## Finding the pressure at which Cs2BaPbCl6 (P4/mmm) has a desired mean nearest-neighbour distance

Calculations with PBE in Quantum ESPRESSO were used to locate the pressure at which the mean nearest-neighbour distance of Cs2BaPbCl6 (P4/mmm) came to 3.14 Å, within 0.01 Å. Only the settings 0, 2, 4 and 6 GPa were available for the calculations.

We started at 6 GPa and obtained 2.95 Å.
Because pressure usually brings the atoms closer together and the last result was too low, the search proceeded to 2 GPa. This run gave 3.06 Å.
Drawing a straight line through the last two points gave an estimate of about -0.9 GPa. The nearest available setting was 0 GPa, which gave 3.13 Å.
The result was accordingly accepted as matching the target of 3.14 Å, and the search was stopped.